Our goal is an in-plane stress of -3.643 GPa for GaAlAs2 (P-4m2), within 0.300 GPa, and the setting we can change is the biaxial strain in the (110) plane. We find it by running PBEsol calculations in Quantum ESPRESSO 7.5. It helps to know from the start that runs are possible only at -3, -1.5, +1.5 and +3 % and at no setting in between.

The search starts at -1.5 %, where the result is -1.842 GPa. Let us use what we know from physics. The current value is too high, and more stretching needs more tensile stress. That points us toward -3 %, and the calculation gives -3.751 GPa.

So the answer is -3 %, where the value is -3.751 GPa. We reached the target of -3.643 GPa in two runs. Interpolation between the calculated points puts the exact value of -3.643 GPa at about -2.92 %.